## How I picked one of the crystals of space group Cm for its shear modulus

I searched 12 crystals of space group Cm for a shear modulus of 11.5 GPa, with a tolerance of 2.0 GPa, calculating one candidate at a time with MACE-MPA-0+D3(BJ) in MACE.

Here is the mean nearest-neighbour distance for each candidate, taken from earlier calculations:

```
candidate     mean nearest-neighbour distance (Å)
Al2BSbAs2                                   2.256
MgCd2HgTe4                                  2.808
CdSn5O6                                     2.206
HfGe5N4O6                                   1.933
Sc2SiGeO7                                   1.757
Ga8Se7S                                     2.433
W2TeSe2S                                    2.510
Al3In3Sb4As2                                2.613
W2MoSeS5                                    2.420
LuGa3O6                                     1.898
ScAl3O6                                     1.898
Mg4ZnCdO6                                   1.986
```

In earlier results for crystals of space group Cm, the ones with a larger mean nearest-neighbour distance mostly had a lower shear modulus, which is what I used here.

For W2MoSeS5, my first candidate, the shear modulus is 47.4 GPa. Since the value is too high, the next choice is MgCd2HgTe4, whose mean nearest-neighbour distance is larger at 2.808 Å. The result is 11.5 GPa. This is the one, and the search ends here.